Goal: find the strain along [001] under uniaxial stress at which AlGaB2N4 (Cm) has a minimum direct gap of 5.801 eV, within 0.020 eV. We use PBE0@PBE calculations in GPAW 26.7.0. Before these calculations, all structures had been relaxed with PBEsol. Values are available at -3, -1.5, 0, +1.5 and +3 %. Other settings have no entries.

First run: at 0 %, 6.085 eV. This is too high. One run does not show which way to go, so a second run is made at -1.5 %. It gives 6.151 eV.

The result got worse, so the direction was wrong. We try +3 % instead and get 5.798 eV. This is close enough to 5.801 eV. The search is complete. By interpolation between the runs, the value 5.801 eV lies at about +2.97 %.

Each run described above appears in the table below, in order.

| strain (%) | minimum direct gap (eV) |
|---|---|
| 0 | 6.085 |
| -1.5 | 6.151 |
| 3 | 5.798 |